Which of 11 crystals of space group P4/nmm has a bulk modulus of 50 GPa, to within 8 GPa? To find out, the bulk modulus is calculated for one candidate at a time with SevenNet-0 in SevenNet.

Earlier calculations already give the mean nearest-neighbour distance of each candidate, as the table below shows.

<table>
<tr><th>candidate</th><th>mean nearest-neighbour distance (Å)</th></tr>
<tr><td>ZrHfN2</td><td>2.25</td></tr>
<tr><td>ThSbTe</td><td>3.24</td></tr>
<tr><td>TaAsO5</td><td>1.74</td></tr>
<tr><td>WO3</td><td>1.89</td></tr>
<tr><td>BaSrHfTiO6</td><td>2.18</td></tr>
<tr><td>InAuBi</td><td>2.96</td></tr>
<tr><td>TaNbN</td><td>2.26</td></tr>
<tr><td>LaPbO</td><td>2.66</td></tr>
<tr><td>PrAl2Ag2</td><td>2.74</td></tr>
<tr><td>CoNiPt</td><td>2.51</td></tr>
<tr><td>Hf2Cu3</td><td>2.70</td></tr>
</table>

Among crystals of space group P4/nmm, a larger mean nearest-neighbour distance has usually gone together with a lower bulk modulus. That pattern steers the search.

1. First up is TaNbN: its bulk modulus comes out at 168 GPa.
2. Too high, so we turn to a larger mean nearest-neighbour distance, choosing InAuBi (2.96 Å), which gives 49 GPa.

This crystal is the one the search set out to find.